Which of the films with (100) faces has the required ionisation energy?

Worked exercise: from a list of 8 films with (100) faces, identify one with an ionisation energy of 2.4 eV, give or take 0.1 eV. The calculations use HSE06 in the unnamed plane-wave code and are done one by one. The crystal structures had been relaxed beforehand with PBE. The table below gives the band gap of each candidate, taken from earlier calculations.

```
candidate        crystal structure    film  band gap (eV)
Al2O3(100)                    Pbcn  14.2 Å            5.7
SrTiO3(100)                 I4/mcm   5.6 Å            4.7
SrCaSi(100)                   Pnma   8.1 Å            0.6
MgZn3Cd2O6(100)                 C2  15.2 Å            2.2
PbSbClO2(100)                 Cmcm   5.7 Å            2.9
Sr2HfSnO6(100)                I4/m   8.7 Å            4.0
ZnSnN2(100)                 Pca2_1  14.8 Å            0.7
GaIn4As5(100)                 Imm2   8.6 Å            1.4
```

We are guided by earlier results for films with (100) faces: within this group, a larger band gap mostly goes with a higher ionisation energy.

Starting with Sr2HfSnO6(100), the calculation gives 7.0 eV. To bring the value down, we move to SrCaSi(100), whose band gap of 0.6 eV is smaller. Its result is 2.4 eV. This crystal is therefore the one we wanted, found after two runs.